**Tuning the volume per atom of Y2Ni12As7 (P-6) by biaxial strain in the (0001) plane**

The question here is the biaxial strain in the (0001) plane at which the volume per atom of Y2Ni12As7 (P-6) comes to 14.051 Å³, within 0.020 Å³. It is answered by calculations with PBE in VASP 6.6.1. Calculations can be done at -1, 0, +1 and +2 % and at no other setting.

The first run, at 0 %, gives 13.926 Å³. It is known that stretching a crystal usually gives it more volume. With the current value too low, the search continues at +2 %, which yields 14.183 Å³. By a linear estimate from the last two runs, the target lies at about +1.0 %. The next run is at +1 %, the nearest available setting, and gives 14.063 Å³. With this value the target of 14.051 Å³ is met, and no further run is needed.

For reference, the runs are listed below in the sequence in which they were performed.

```
strain (%)  volume per atom (Å³)
0                         13.926
2                         14.183
1                         14.063
```